Finding the strain along [010] under uniaxial stress that gives GaIn3Te4 (Pmmm) a chosen mean nearest-neighbour distance

This section describes a search: at which strain along [010] under uniaxial stress does the mean nearest-neighbour distance of GaIn3Te4 (Pmmm) come to 2.9688 Å, within 0.0020 Å? The calculations were done with PET-OMAD-S, using UPET. For this question the available settings are -2.4, -1.6, -0.8 and 0 %. Intermediate values cannot be run.

A first run at 0 % yields 3.0138 Å.

The result so far is too high, and stretching a crystal usually moves its atoms apart. On that basis the search continues with −1.6 %, which returns 2.9933 Å.

The result moved toward the target without reaching it. Going further, to −2.4 %, gives 2.9689 Å.

This is within the tolerance, so the search ends here.